Search among crystals that contain boron for a crystal with a given minimum direct gap

Aim: a crystal among 11 crystals that contain boron with a minimum direct gap of 3.298 eV, within 0.200 eV. Method: LDA in Elk, one candidate at a time. I took the crystal structures from a previous relaxation with PBEsol. The mean atomic mass is already known for each candidate:

| candidate | structure | mean atomic mass (u) |
|---|---|---|
| In2BAsP2 | Imm2 | 62.89 |
| AlB3N4 | P-43m | 14.43 |
| AlBN2 | P3m1 | 16.45 |
| InB3N4 | P-43m | 25.41 |
| AlBN2 | P-4m2 | 16.45 |
| GaBAs2 | P-4m2 | 57.59 |
| BN | wurtzite | 12.41 |
| In2BP3 | I-4m2 | 55.56 |
| Al2BP3 | P3m1 | 26.28 |
| GaBP2 | P-4m2 | 35.62 |
| BP | wurtzite | 20.89 |

I guide the choice by a trend seen in earlier results for crystals that contain boron: those with a higher mean atomic mass mostly have a smaller minimum direct gap.

1. My first calculation is for In2BAsP2. It gives 0.542 eV.
2. The value is below the target. I move to In2BP3, whose mean atomic mass is lower (55.56 u), and obtain 0.272 eV.
3. The result for In2BP3 went against the expected direction, so the mean atomic mass is not all that matters. I carry on with the search. Since the result falls short of the target, I choose GaBP2, with a lower mean atomic mass of 35.62 u. It yields 0.623 eV.
4. With the result below the target, I go to a lower mean atomic mass and calculate AlB3N4 (14.43 u). It gives 3.483 eV.

This crystal is the one I was looking for, so the search ends here.